The mean nearest-neighbour distance of Ca3ZnF8 (Cmmm) as a function of biaxial strain in the (100) plane

At what biaxial strain in the (100) plane would the mean nearest-neighbour distance of Ca3ZnF8 (Cmmm) reach 2.119 Å, within 0.002 Å? Calculations with PBEsol in VASP 6.6.1 were used to find out. Only a fixed set of settings was available for the simulations: -3.6, -2.4, -1.2 and 0 %.

The first run, at 0 %, gave 2.127 Å. The value so far was too high. Since stretching a crystal usually moves its atoms apart, the next run used -1.2 %, which gave 2.119 Å. With that, the target of 2.119 Å was met, and the search stopped.